PBE calculations in VASP 6.6.1 are used to find the share of S replaced by Se that gives WMoTe2S2 (single layer) a mean nearest-neighbour distance of 2.523 Å. A result within 0.004 Å counts as a match. No setting other than 0, 25, 50, 75 and 100 % is open for a run.

The search starts at 100 %. The result there is 2.612 Å. The search began at the end of the range. That first value was too high. So the remaining settings all lie on one side. Next comes 75 %, which gives 2.566 Å. The next setting comes from a straight line through the last two runs, which gives about 52 %. The nearest available choice is 50 %. The run there gives 2.546 Å. A linear estimate from the last two runs puts the target near 21 %. The run is made at 25 %, the closest available setting. The result is 2.535 Å. Still short of the target, though the last step helped. The search goes on to 0 %. There the value is 2.526 Å. That is within the allowed distance from 2.523 Å. The search is complete.